This search aimed to find the share of Ge replaced by C that brings the lattice parameter a of Si2GeSn (P31m) to 6.658 Å, within 0.050 Å. All runs used PBEsol in the unnamed plane-wave code. Calculations could be set up at 0, 33.3, 66.7 and 100 % and at no other settings.

A first run was made at 100 % and gave 6.255 Å.

After the first run at the end of the range gave too low a value, the only settings left were on one side of it. We ran 66.7 % next. The result was 6.516 Å.

A linear estimate from the last two runs gave about 49 %. At 33.3 %, the nearest available setting, the result was 6.763 Å.

No setting met the target. 33.3 % and 66.7 % are neighbours among the available settings and their results bracket 6.658 Å, but neither was within the tolerance. The closest was 33.3 %, with 6.763 Å. A straight line between the two results reaches the target at about 47 %.